### Crystals that contain tin: selection by shear modulus

The 11 crystals that contain tin considered here are calculated one at a time with PET-OMat-S in UPET, until one gives a shear modulus of 15.36 GPa within 2.00 GPa. The mean nearest-neighbour distance of each candidate is known from earlier calculations and is listed below.

```
candidate   structure  mean nearest-neighbour distance (Å)
Si4GeSn          P3m1                               2.4061
Y2MgAu2Sn        P3m1                               2.8675
CdSnS2           Pmmm                               2.7891
CuPd3Sn4        P-3m1                               2.7211
SnSb        rock salt                               3.0897
Hf6SiSnB          P-6                               2.6684
Nb6SnPb          Pm-3                               2.7225
GeSn5N8           I-4                               1.9944
Ge2SnPb            Cm                               2.7226
SnO2             Pa-3                               2.1132
GeSn2Te2Se       P3m1                               2.9361
```

For crystals that contain tin, earlier calculations indicate that the shear modulus is mostly lower where the mean nearest-neighbour distance is larger. The selection of candidates follows this trend. The first calculation, for CdSnS2, yields 23.82 GPa. With the result above the target, Y2MgAu2Sn follows, having a mean nearest-neighbour distance of 2.8675 Å, which is larger. Its result is 21.82 GPa. The value lies above the target, so GeSn2Te2Se, whose mean nearest-neighbour distance of 2.9361 Å is larger, is calculated next, giving 16.08 GPa. With the target of 15.36 GPa met within the tolerance, the search ends here, after three runs, with this crystal.